Finding a target basal-plane product of resistivity and mean free path among crystals that contain cobalt

Among 12 crystals that contain cobalt, which one comes to a basal-plane product of resistivity and mean free path of 8.3 ×10⁻¹⁶ Ω m², within 0.6 ×10⁻¹⁶ Ω m²? To find out, PBE calculations are run in VASP 6.6.1, one crystal at a time. Here are the volumes per atom of all candidates, taken from earlier calculations.

<table>
<tr><th>candidate</th><th>structure</th><th>volume per atom (Å³)</th></tr>
<tr><td>MnCo2Ni</td><td>P4mm</td><td>10.80</td></tr>
<tr><td>CoCu</td><td>P4/nmm</td><td>11.47</td></tr>
<tr><td>AlCo3</td><td>P-3m1</td><td>11.59</td></tr>
<tr><td>InCo2Cu</td><td>P3m1</td><td>14.31</td></tr>
<tr><td>NbAlCo2</td><td>P4/mmm</td><td>12.85</td></tr>
<tr><td>CoNiSiGe</td><td>P4mm</td><td>12.08</td></tr>
<tr><td>TiAlCoIr</td><td>P4mm</td><td>13.56</td></tr>
<tr><td>TaCo2Ag</td><td>P4/mmm</td><td>13.65</td></tr>
<tr><td>Co2NiIr</td><td>R-3m</td><td>12.18</td></tr>
<tr><td>LaCo2As2</td><td>I4/mmm</td><td>17.42</td></tr>
<tr><td>Co2NiCu</td><td>P-6m2</td><td>11.17</td></tr>
<tr><td>Al3CoNi2</td><td>P-3m1</td><td>11.96</td></tr>
</table>

In previous results for crystals that contain cobalt, the basal-plane product of resistivity and mean free path is mostly larger when the volume per atom is larger. That trend guides which candidate to try.

We start with InCo2Cu. Its basal-plane product of resistivity and mean free path comes out as 9.6 ×10⁻¹⁶ Ω m².

That is above the target, so the next candidate has a smaller volume per atom: TiAlCoIr, at 13.56 Å³. It gives 20.9 ×10⁻¹⁶ Ω m².

For TiAlCoIr the value went the wrong way. This shows that volume per atom is only a rough guide, and the search continues. Since the value lies above the target, we take MnCo2Ni, whose volume per atom is smaller at 10.80 Å³. Its result is 6.2 ×10⁻¹⁶ Ω m².

A linear estimate through the last two points gives a volume per atom of about 11.19 Å³. The remaining crystal closest to that is Co2NiCu, at 11.17 Å³. It comes out at 6.3 ×10⁻¹⁶ Ω m².

Since the value lies below the target, we take CoCu, whose volume per atom is larger at 11.47 Å³. Its result is 6.2 ×10⁻¹⁶ Ω m².

Contrary to the rule of thumb, CoCu lands further from the target. The volume per atom is clearly not all that counts. We continue. Since the value lies below the target, we take Al3CoNi2, whose volume per atom is larger at 11.96 Å³. Its result is 8.3 ×10⁻¹⁶ Ω m².

Since this lies within the tolerance, the search ends with this crystal.